For MoS2 (P6_3/mmc), the number of layers is adjusted until the calculated electron affinity lies within 0.01 eV of 4.05 eV. All runs use PBE in PySCF 2.15.1. The atomic positions and cell shapes come from an earlier relaxation with PBE+D3(BJ). The set of permitted settings is restricted to 1, 2, 3 and 5 layers.

A first calculation at 2 layers returns 4.12 eV. The value is above the target. To find which way the setting must move, a second run is made at 3 layers, which gives 4.21 eV. The last step went the wrong way, so the next run is at 1 layer, on the other side. It gives 4.05 eV. The result lies within the tolerance, so the search ends here.